### ZnCdHgTe3 (Imm2): dependence of the volume per atom on biaxial strain in the (001) plane

Calculations with r2SCAN in VASP were used to find the biaxial strain in the (001) plane that brings the volume per atom of ZnCdHgTe3 (Imm2) to 33.33 Å³ within 0.07 Å³. The computed settings are restricted to -3, -1.5, 0, +1.5 and +3 %.

At 0 %, the first calculation yields 33.00 Å³.

The value obtained so far is too low, and stretching a crystal usually gives it more volume. The search therefore moved to +1.5 %, where the result is 33.34 Å³.

The deviation from the target of 33.33 Å³ is within the tolerance, and the search ends after two runs.

Interpolation between the runs places exactly 33.33 Å³ at about +1.46 %.